To find a crystal with an ionisation energy of 4.999 eV, within 0.050 eV, among 11 films with (11-20) faces, the candidates are calculated successively with r2SCAN+rVV10 in VASP 6.6.1. Prior to these calculations, all structures were relaxed with PBEsol. The candidates, together with their band gaps from earlier calculations, are listed below.

```
candidate        crystal structure    film  band gap (eV)
Ga2AsN(11-20)                 P3m1   7.1 Å           0.83
GaInSbP(11-20)                P3m1   8.4 Å           1.14
Hg2TeSe(11-20)                 R3m  11.2 Å           0.52
CdPbTeSe(11-20)                R3m   8.5 Å           1.15
AlBN2(11-20)                  P3m1   8.6 Å           3.09
MgO(11-20)                wurtzite   9.9 Å           3.69
BaHfN2(11-20)                  R3m   9.1 Å           0.61
CdHgS2(11-20)                 P3m1   8.3 Å           1.69
Al2SbP(11-20)                  R3m  10.3 Å           0.60
SnPbTeS(11-20)                 R3m   4.3 Å           1.42
MgZnSe2(11-20)                P3m1   8.2 Å           2.96
```

Among films with (11-20) faces, a larger band gap has in earlier results mostly gone together with a higher ionisation energy. The search draws on this tendency.

1. The first candidate is AlBN2(11-20), for which the ionisation energy comes out as 5.344 eV.
2. This result is too high, so a crystal with a smaller band gap is taken next: MgZnSe2(11-20), with a band gap of 2.96 eV. It gives 6.350 eV.
3. With MgZnSe2(11-20), the result moves away from the target, in contrast to what the rule of thumb suggests. Since the band gap is clearly not decisive by itself, the search is continued. To lower the result, the search moves to a smaller band gap, selecting CdPbTeSe(11-20) (1.15 eV). The value obtained is 4.992 eV.

The search thus concludes with CdPbTeSe(11-20), whose value of 4.992 eV meets the target.